## Finding the biaxial strain in the (0001) plane that gives TiSiC2 (R3m) a set maximum zone-centre phonon frequency without LO shift

Find, with PBEsol in VASP, the biaxial strain in the (0001) plane that gives TiSiC2 (R3m) a maximum zone-centre phonon frequency without LO shift of 749.25 cm⁻¹ within 1.00 cm⁻¹. The search is restricted to the settings -1, 0, +1 and +2 %.

The run at +2 % comes out at 735.41 cm⁻¹. With the extreme setting the value is too low, which leaves settings on one side only. +1 % comes next and gives 741.69 cm⁻¹. The last two runs, joined by a straight line, point to about -0.2 %. At 0 %, the closest available, the result is 749.08 cm⁻¹. The target of 749.25 cm⁻¹ is met within the tolerance, and the search stops here.